Finding a target volume per atom among crystals that contain gadolinium

9 crystals that contain gadolinium. Looking for a volume per atom of 22.7 Å³ (within 0.4 Å³). One calculation per candidate, PBE+U in VASP. Mean atomic mass for all candidates, known beforehand:

| candidate | mean atomic mass (u) |
|---|---|
| Gd3Pd6Sb5 (Pmmn) | 123 |
| Gd2AgSiP (Cmc2_1) | 96 |
| Ca2GdTaO6 (P2_1/c) | 51 |
| GdZn10Ru2 (Cmcm) | 78 |
| Gd2Cu2Pb (P4/mbm) | 130 |
| GdMn4Al8 (I4/mmm) | 46 |
| Gd3AlO6 (Cmc2_1) | 59 |
| Gd3MgNi14 (R3m) | 73 |
| Gd2Ni7P4 (Pmn2_1) | 65 |

We pick using a trend seen before in crystals that contain gadolinium. Those with a higher mean atomic mass mostly have a larger volume per atom. The trend is not assumed beyond crystals that contain gadolinium. Gd3Pd6Sb5 first. Result: 21.5 Å³. This is below the target, so a crystal with a higher mean atomic mass is next: Gd2Cu2Pb, with 130 u. It gives 22.7 Å³. The crystal we looked for is found. The search ends.